# Share of Cl replaced by Br and the maximum zone-centre vibration frequency of ZrHfCl8 (P2)

The task is to find the share of Cl replaced by Br that brings the maximum zone-centre vibration frequency of ZrHfCl8 (P2) to 397.4 cm⁻¹. A deviation of up to 4.0 cm⁻¹ is accepted. We use PET-MAD-S 1.6+D3(BJ) in UPET. Only the settings 0, 37.5, 50, 87.5 and 100 % are available for runs.

The search begins at 37.5 %, with a result of 385.5 cm⁻¹. This lies below the target. To learn which way to go, a second run follows at 50 %. It yields 370.3 cm⁻¹. That step made things worse. The next run is on the other side, at 0 %, and gives 396.4 cm⁻¹. This matches the target within the tolerance, so the search ends after three runs.

The runs are collected below in the order in which they were done.

| share replaced (%) | max. vibration at Γ (cm⁻¹) |
|---|---|
| 37.5 | 385.5 |
| 50 | 370.3 |
| 0 | 396.4 |